## Search among crystals that contain gallium for a crystal with a specified band gap

From 9 crystals that contain gallium, a crystal with a band gap of 2.8 eV, within 0.1 eV, was sought. Each candidate was calculated individually with r2SCAN in the unnamed code. The following table gives the mean atomic mass of each candidate, which was available beforehand.

| candidate | mean atomic mass (u) |
|---|---|
| Ga4AsP3 (P-4m2) | 55.8 |
| InGaN2 (P3m1) | 53.1 |
| AlGa2N3 (P3m1) | 34.7 |
| LiGaO2 (R-3m) | 27.2 |
| Ga4SbAs3 (I-42m) | 78.2 |
| Ga2C3 (P-3m1) | 35.1 |
| Al2GaN3 (P-4m2) | 27.6 |
| Ga3Se (Cu3Au type) | 72.0 |
| Ga3InP4 (P-4m2) | 56.0 |

Earlier results for crystals that contain gallium had shown a tendency for those with a higher mean atomic mass to have a smaller band gap, and the search made use of this. The first candidate was Ga4SbAs3, for which the band gap came out as 0.6 eV. Since the value fell short of the target, the next candidate had a lower mean atomic mass. This was InGaN2 (53.1 u), which gave 0.7 eV. The value was below the target. A crystal with a lower mean atomic mass, Al2GaN3 at 27.6 u, was calculated next and yielded 3.5 eV. According to a linear estimate, the target corresponded to a mean atomic mass of about 34.0 u. The next candidate was AlGa2N3 (34.7 u), which gave 2.8 eV. With this result, the crystal that was looked for had been found.